We want the volume per atom of Ga2InB3N6 (P3m1) to come to 9.041 Å³, give or take 0.009 Å³, and we look for the pressure that does this. Each run is a PET-MAD-S 1.6 calculation in UPET 0.3.1. Keep in mind that runs are possible only at 0, 1.5, 3 and 4.5 GPa.

We begin with 1.5 GPa, which gives 9.153 Å³.

The current value is too high, and since pressure lowers the volume per atom, we choose 3 GPa for the next run. It yields 9.094 Å³.

A straight line through the last two runs reaches the target at about 4.3 GPa. The nearest setting available is 4.5 GPa, and it gives 9.036 Å³.

This matches the target of 9.041 Å³ within the tolerance, so the search stops after three runs.